Using PET-MAD-S 1.6 in UPET, we calculate the uniaxial stress of Zr3GeO8 (Immm) at several settings of the strain along [010] under uniaxial stress, looking for the one that gives 3.929 GPa within 0.800 GPa. Runs are available at -2, -1, +1 and +2 % and at no other settings.

A first calculation at −1 % yields −4.176 GPa.

The value so far is too low. We know that more stretching needs more tensile stress, so the next setting to try is +1 %. It gives 3.835 GPa. That result is close enough to 3.929 GPa, and we can stop.